## Tuning the mean nearest-neighbour distance of AlGaAsP (R3m) by varying the biaxial strain in the (11-20) plane

We sought the biaxial strain in the (11-20) plane at which the mean nearest-neighbour distance of AlGaAsP (R3m) reaches 2.378 Å, within 0.001 Å. The mean nearest-neighbour distance was calculated with PBEsol in VASP. Only -1, -0.5, 0, +0.5 and +1 % are available as settings for the runs.

The run at 0 % gives 2.385 Å. The current result is too high. Because stretching a crystal usually moves its atoms apart, the search moved to -1 %, which gave 2.370 Å.

From a straight line through the last two results, the target lies at about -0.47 %. At -0.5 %, the closest setting, the value is 2.378 Å. This lies within the tolerance, which ends the search after three runs.